For CsAgF3 (I4/mcm), which share of Cs replaced by K gives a lattice parameter a of 6.29 Å within 0.01 Å? Calculations with PBEsol in VASP answer this. We can run at 0, 25, 50, 75 and 100 % and at no other setting.

First run, at 25 %: 6.23 Å. Too low, and one point cannot show the trend. Second run at 0 %: 6.29 Å. This falls within the tolerance, and the search is done.